**The share of P replaced by As at which AlP (zinc blende) reaches the wanted volume per atom**

For AlP (zinc blende), we want a volume per atom of 20.321 Å³ (within 0.100 Å³) and ask which share of P replaced by As gives it. Calculations with PET-OMat-S+D3(BJ) in UPET were used to find out. The runs were limited to 0, 25, 50, 75 and 100 %, so no other settings were available to us.

The first run, at 50 %, gives 21.458 Å³.

This is too high, and one run cannot tell us which way to go, so we tried 75 % next. It gives 22.105 Å³.

A straight line through the last two runs reaches the target at about 6 %. The nearest setting we can use is 0 %, and it gives 20.263 Å³.

We stopped here, since this result is within the tolerance. In total the search took three runs.

The table that follows gives each of these runs in the order they were performed.

| share replaced (%) | volume per atom (Å³) |
|---|---|
| 50 | 21.458 |
| 75 | 22.105 |
| 0 | 20.263 |